I looked for the share of Ti replaced by In at which TiN (rock salt) has an entropy at 298 K of 22.1 J/(K·mol of atoms), within 0.5 J/(K·mol of atoms). The runs used PBEsol in VASP 6.6.1. The calculations can only be done at 0, 25, 50 and 100 %, so those are the values to pick from.

I began with a run at 25 %. It came out at 19.6 J/(K·mol of atoms). The value was too low. With one point I didn't know the direction, so I tried 100 %. That gave 24.1 J/(K·mol of atoms). From the last two runs, a linear estimate gives roughly 67 %. So I ran 50 %, the nearest setting. That gave 22.4 J/(K·mol of atoms). This lies within the tolerance of the target. The search took three runs.

Below is each run I described, in the same order.

| share replaced (%) | entropy at 298 K (J/(K·mol of atoms)) |
|---|---|
| 25 | 19.6 |
| 100 | 24.1 |
| 50 | 22.4 |